## Finding the share of Zn replaced by Hg that gives ZnS (zinc blende) a target maximum zone-centre vibration frequency

The target here is a maximum zone-centre vibration frequency of 315 cm⁻¹ for ZnS (zinc blende), accepted within 3 cm⁻¹. Runs at different values of the share of Zn replaced by Hg are calculated with PBEsol in Quantum ESPRESSO until one meets it. Calculations are possible at 0, 25, 50, 75 and 100 %. Settings in between these values are not covered.

Starting at 75 %, the calculation returns 292 cm⁻¹. That is lower than needed. To find out which way to go, a second run is made at 25 %, with the result 316 cm⁻¹. With this result inside the tolerance, the workflow stops, having used two runs in total.